Calculations with PBEsol in Quantum ESPRESSO 7.5 are used to determine the biaxial strain in the (0001) plane at which SrAlSiH (P3m1) reaches a phonon-limited hole mobility at 300 K of 196.9 cm²/(V s), allowing a deviation of 2.0 cm²/(V s). For the mobility, the bands were fitted to HSE06 in VASP, and the electron–phonon couplings come from a GGA in Quantum ESPRESSO. Calculations are available only at -2.25, -1.5, -0.75 and 0 %, so the answer can be given only in terms of these settings.

A first calculation at 0 % gives a value of 212.2 cm²/(V s). With the first run at one end of the range producing a value that was too high, only settings lying on one side were left to examine. Of these, -0.75 % came next, and the result was 206.1 cm²/(V s). Continuing in the same direction, since the last step did not go far enough, the next run at -2.25 % gives 181.3 cm²/(V s). A straight line through the last two runs reaches the target at about -1.31 %. The nearest available setting is -1.5 %, which gives 196.2 cm²/(V s). Since this agrees with the target of 196.9 cm²/(V s) within the tolerance, no further runs are needed.